### Point defects in crystals that contain scandium: screening by defect formation energy

Among 11 point defects in crystals that contain scandium, one with a defect formation energy of 2.091 eV within 0.300 eV is sought. PBEsol calculations in the unnamed plane-wave code treat one candidate at a time. The following values of outward shift of the neighbours come from earlier calculations on the candidates.

```
candidate,crystal structure,defect,mean outward shift of neighbours (Å)
ScAlO3,R3c,"O vacancy, cell of 39 atoms",-0.012
ScNbC2,R-3m,"Nb vacancy, cell of 27 atoms",0.107
ScZrHg6,P-6m2,"Sc-on-Hg antisite (site 1 of 2), cell of 24 atoms",-0.015
SrSc2O4,Cmcm,"O vacancy (next to 4 Sc), cell of 41 atoms",0.068
Sc2AlGaO6,R3,"Sc vacancy (site 1 of 2), cell of 39 atoms",0.144
Sc5N4,R-3m,"Sc vacancy (site 1 of 3), cell of 35 atoms",0.120
ScAgGe,P-62m,"Ag-on-Ge antisite (next to 3 Ag and 6 Sc), cell of 27 atoms",0.039
ScInCu2O4,P-3m1,"Cu-on-In antisite, −1% biaxial strain in the (0001) plane, cell of 32 atoms",-0.087
LiSc2Co,Heusler,"Sc vacancy, cell of 31 atoms",-0.436
ScAlN2,P4/mmm,"Sc vacancy, cell of 31 atoms",0.043
YSc2Ga2N5,R-3m,"N vacancy (next to 3 Ga and 3 Sc), cell of 29 atoms",0.074
```

Earlier results for point defects in crystals that contain scandium show that those with a larger outward shift of the neighbours mostly have a higher defect formation energy. This trend guides the choice of candidates, and it applies only to point defects in crystals that contain scandium.

The Sc vacancy in ScAlN2 comes first and gives 9.256 eV. This is too high, so a crystal with a smaller outward shift of the neighbours is next: the Cu-on-In antisite in ScInCu2O4, with −0.087 Å. It gives 2.803 eV. Too high: the search moves to a smaller outward shift of the neighbours, choosing the Sc vacancy in LiSc2Co (−0.436 Å). The result is 1.920 eV. The value lies within the tolerance, so this crystal is the answer to the search.